Adjusting the biaxial strain in the (110) plane to set the density of TaNbRu2 (P4mm)

The search concerned TaNbRu2 (P4mm): at which biaxial strain in the (110) plane would its density be 12.21 g/cm³, within 0.03 g/cm³? It was carried out with r2SCAN in the unnamed code. Calculations could be performed at 0, +1.5, +3 and +4.5 %, and at these settings alone.

Starting at 0 %, the calculation gave 12.44 g/cm³. The value obtained so far was too high. Since stretching a crystal usually lowers its density, the next run used +1.5 %, which gave 12.28 g/cm³.

The change had been in the right direction but too small. A run further on, at +3 %, gave 12.13 g/cm³. +1.5 % and +3 % were neighbouring settings, and the target of 12.21 g/cm³ lay between their results, yet neither came within the tolerance. The closer was +1.5 %, with 12.28 g/cm³. A straight line between the two results reached the target at about +2.2 %.